Computational search for a given linear thermal expansion coefficient at 300 K in crystals of space group I4_1/amd that contain oxygen

The search concerns which of 13 crystals of space group I4_1/amd that contain oxygen has a linear thermal expansion coefficient at 300 K of 3.79 ×10⁻⁶/K to within 0.40 ×10⁻⁶/K. Candidates are evaluated one by one using PBEsol in VASP 6.6.1.

The following table lists the candidates together with their formation energy, taken from earlier calculations.

| candidate | formation energy (eV/atom) |
|---|---|
| SnO2 | -1.70 |
| ScPO4 | -3.03 |
| GeO2 | -1.72 |
| LiInO2 | -1.81 |
| SrCu2O2 | -1.42 |
| ScAsO4 | -2.33 |
| YTaO4 | -3.22 |
| LiTiO2 | -2.77 |
| MgZnO2 | -2.11 |
| YVO4 | -3.13 |
| HfSiO4 | -3.32 |
| LaPO4 | -3.12 |
| ZrO2 | -3.52 |

The choice of candidates is guided by earlier results for crystals of space group I4_1/amd that contain oxygen, in which those with a higher formation energy mostly show a larger linear thermal expansion coefficient at 300 K.

Calculation of the first candidate, GeO2, gives 4.53 ×10⁻⁶/K.

The value exceeds the target, so a candidate with a lower formation energy is chosen. For LiInO2 (-1.81 eV/atom), 15.31 ×10⁻⁶/K is obtained.

For LiInO2, the deviation from the target increases rather than decreases, which shows that the formation energy is not all that matters. The search proceeds. A lower formation energy is sought next because the value is too high, and ZrO2, with a formation energy of -3.52 eV/atom, gives 1.19 ×10⁻⁶/K.

Linear estimation based on the last two results indicates a formation energy of roughly -3.21 eV/atom. The candidate nearest to this, YTaO4 at -3.22 eV/atom, results in 3.35 ×10⁻⁶/K.

A linear estimate from the last two results puts the target near a formation energy of -3.16 eV/atom. The nearest remaining candidate, YVO4, with -3.13 eV/atom, yields 3.83 ×10⁻⁶/K.

The target of 3.79 ×10⁻⁶/K is thus met by this crystal, and no further candidates were examined.